At what share of Si replaced by Ge does the volume per atom of AlCo2Si2 (P-3m1) come to 12.9 Å³, within 0.1 Å³? To answer this, we carried out PBEsol calculations with VASP. The setting can take only the values 0, 25, 50, 75 and 100 %, and no other values were available for the calculations.

We started at 0 %, which gives 12.0 Å³. Because the first run was made at an extreme setting and its value came out too low, the search can move in one direction only. With 50 %, the result is 12.6 Å³. Fitting a straight line to the last two points gives an estimate of about 75 %. The next run is at the nearest available setting, 75 %, and gives 12.9 Å³. With this, the target of 12.9 Å³ is met within the tolerance, and the search is finished after three runs.

Each run mentioned in the text appears in the table below, arranged in the order of calculation.

```json
[
  {"share replaced (%)": 0, "volume per atom (Å³)": 12.0},
  {"share replaced (%)": 50, "volume per atom (Å³)": 12.6},
  {"share replaced (%)": 75, "volume per atom (Å³)": 12.9}
]
```